Which biaxial strain in the (001) plane brings the density of Al2Ga2SnO8 (C2/m) to 5.17 g/cm³ within 0.01 g/cm³? PBEsol runs in VASP decide it. Choice of setting is restricted to -1, 0, +1 and +2 %.

Run 1, at 0 %, gives 5.10 g/cm³. Because stretching a crystal usually lowers its density and the current value is too low, -1 % is tried next. It gives 5.17 g/cm³. That meets the target of 5.17 g/cm³ within tolerance after two runs. Search complete.